Selecting a crystal from the crystals that contain titanium by its formation energy

The aim was to identify, among 9 crystals that contain titanium, a crystal whose formation energy is -1.05 eV/atom to within 0.03 eV/atom, with each candidate calculated in turn by PBE+D3(BJ) in GPAW 26.7.0.

Earlier calculations provide the mean nearest-neighbour distance for every candidate, as summarized below.

```
candidate   structure  mean nearest-neighbour distance (Å)
TiSn2SeS5        P3m1                                 2.54
ZrTiS4           P3m1                                 2.49
TiW3SeS7         P3m1                                 2.42
TiPtTe3S           Pm                                 2.55
Zr2TiSnTe8       P2/m                                 2.82
ZrTiSn2Te8       P2/m                                 2.84
Hf2TiSe2S4      P-3m1                                 2.53
Ti2W2Se5S3         Pm                                 2.46
TiVSeS3          P3m1                                 2.41
```

For crystals that contain titanium, earlier results indicate that the formation energy is mostly higher where the mean nearest-neighbour distance is larger. We use this to guide the choice.

Calculated first, TiSn2SeS5 has a formation energy of -0.78 eV/atom. Being too high, this led us to a candidate with a smaller mean nearest-neighbour distance, namely TiW3SeS7 (2.42 Å), for which the calculation gives -0.98 eV/atom. With the result above the target, we turned to TiVSeS3, whose mean nearest-neighbour distance of 2.41 Å is smaller, and found -1.04 eV/atom. With this result, the search has found the crystal it was looking for, after three runs.